# Searching crystals that contain sulfur for a target band gap

To find which of 16 crystals that contain sulfur reaches a band gap of 2.0 eV within 0.1 eV, the candidates are calculated one after another with Elk at the AM05 level. All crystals were first relaxed at the PBEsol level, and these structures were then used throughout.

The mean atomic mass of every candidate is already known and is listed in the following table.

```
candidate          mean atomic mass (u)
ZrS (rock salt)                    61.6
MoSn3S8 (R-3m)                     59.0
CdS (wurtzite)                     72.2
ScInSeS2 (P2/m)                    60.6
MgCd3SeS3 (R3m)                    67.1
CdPbS2 (Pmmn)                      95.9
LaS (rock salt)                    85.5
ZnS (P6_3mc)                       48.7
HgS (P6_3mc)                      116.3
Pb3SeS2 (Immm)                    127.4
MgS (wurtzite)                     28.2
MgZnSeS (P3m1)                     50.2
CdS (zinc blende)                  72.2
ZnS (R3m)                          48.7
ZnCd2SeS2 (P3m1)                   72.2
AgAuS (Cmcm)                      112.3
```

Since earlier results for crystals that contain sulfur show that those with a higher mean atomic mass mostly have a smaller band gap, the mean atomic mass of each candidate offered a guide to where its band gap would lie.

The first candidate is ZrS, whose band gap comes out as 0.0 eV. Since the target is undershot, the next candidate is MgS, whose mean atomic mass is lower at 28.2 u, and it returns 3.5 eV. As the result exceeds the target, the search turns to a crystal with a higher mean atomic mass, namely ScInSeS2 (60.6 u), and obtains 0.0 eV. As the result falls short of the target, the search turns to a crystal with a lower mean atomic mass, namely ZnS (P6_3mc) (48.7 u), and obtains 2.2 eV. A straight line through the last two results puts the target at a mean atomic mass of about 49.8 u. Of the remaining candidates, MgZnSeS comes nearest with 50.2 u, and it gives 2.0 eV. The crystal thus satisfies the requirement, and the search concluded after five runs.